Selecting a crystal by estimated Vickers hardness among crystals that contain arsenic

Task: among 12 crystals that contain arsenic, find one with an estimated Vickers hardness of 6.6 GPa (tolerance 0.1 GPa). Method: PET-OMat-S, in UPET 0.3.1, one candidate per run. The formation energy of each candidate is known from earlier calculations:

```
candidate      structure  formation energy (eV/atom)
AlInAs2            P-4m2                       -0.34
In4SbAs2P           Pmm2                       -0.19
In5As2N3           I-4m2                        0.09
AlInAs2             P3m1                       -0.33
Ga3AsP2             Imm2                       -0.39
AlGa3SbAs3           R3m                       -0.29
Al5Ga2InAs6P2         Pm                       -0.43
Al6Sb3AsP2          Pmm2                       -0.32
Al3GaSb3As          Amm2                       -0.19
Ga3AsPN             P3m1                       -0.17
In2B2AsP3             Pm                        0.22
Al4GaAsP4             Cm                       -0.56
```

The choice is guided by earlier results for crystals that contain arsenic, in which those with a higher formation energy mostly have a lower estimated Vickers hardness. For In4SbAs2P, the first candidate, the estimated Vickers hardness is 3.7 GPa. Since the last result is too low, the next candidate has a lower formation energy: Al4GaAsP4, at -0.56 eV/atom, giving 6.9 GPa. Since the last result is too high, the next candidate has a higher formation energy: Al5Ga2InAs6P2, at -0.43 eV/atom, giving 5.9 GPa. The search stops here with no crystal found for the target of 6.6 GPa. By the rule of the search and the results so far, the formation energy must lie between -0.56 eV/atom and -0.43 eV/atom, but every untried candidate lies outside this range. The closest result was that of Al4GaAsP4, 6.9 GPa. Total: three runs.